Screening crystals that contain yttrium for a chosen formation energy

The question is which of 11 crystals that contain yttrium has a formation energy of -0.86 eV/atom. A tolerance of 0.07 eV/atom is allowed. Each candidate is calculated one at a time with PBEsol in GPAW.

Below, each candidate appears with its known mean atomic mass.

```
candidate	mean atomic mass (u)
YInN2 (P2_1/m)	57.9
Y2Ge2O7 (C2/m)	39.6
YS2 (C2/m)	51.0
YCuSO (R3m)	50.1
YCu2SiGe (I4mm)	63.3
YAl3 (Cu3Au type)	42.5
Y2ScAlN4 (I4/mmm)	38.2
YNi2 (cubic Laves)	68.8
YGaSn (P-62m)	92.4
YNi2Rh3 (Cmmm)	85.8
YMo4N5 (P4/mmm)	54.3
```

Earlier results for crystals that contain yttrium show a pattern. Those with a higher mean atomic mass mostly have a higher formation energy. This guides the choice.

YNi2Rh3 is calculated first. Its formation energy is -0.29 eV/atom.

This is too high. So a crystal with a lower mean atomic mass comes next. That is YNi2, with a mean atomic mass of 68.8 u. It gives -0.45 eV/atom.

The result lies above the target. So we move to a lower mean atomic mass. YInN2, with 57.9 u, gives -0.85 eV/atom.

Target reached: YInN2 gives -0.85 eV/atom. In total, three runs were made.